**Determination of the biaxial strain in the (001) plane at which Cu2ZnSnS4 (I-4) attains a given density**

The density of Cu2ZnSnS4 (I-4) is to be brought to 4.39 g/cm³, with a tolerance of 0.01 g/cm³, by varying the biaxial strain in the (001) plane. All values are obtained from PET-OMat-S calculations in UPET. The settings at which a calculation may be performed are restricted to 0, +1, +2 and +3 %.

A starting value of 4.48 g/cm³ is obtained at 0 %. It is known that stretching a crystal usually lowers its density. With the current value too high, the setting is therefore moved to +1 %, and 4.45 g/cm³ is obtained. From a linear estimate based on the last two results, the target should be reached near +3.0 %. The run is therefore made at +3 %, the closest setting available, and 4.39 g/cm³ is obtained. This value is accepted, as it lies within the tolerance of the target.